The task is to find the share of Se replaced by S at which the mean nearest-neighbour distance of Zn2TeSe (P3m1) reaches 2.4523 Å, within 0.0030 Å. We answer this with Stillinger-Weber calculations in LAMMPS 22 Jul 2025. The available settings are 0, 33.3, 66.7 and 100 %. Nothing in between can be computed.

The first run, at 33.3 %, gives 2.4689 Å. The value is above the target, but from a single run we cannot tell the direction. A second run at 0 % gives 2.5099 Å. Wrong direction. The next setting, 66.7 %, lies on the other side and gives 2.4528 Å. The result lies within the tolerance, which completes the search.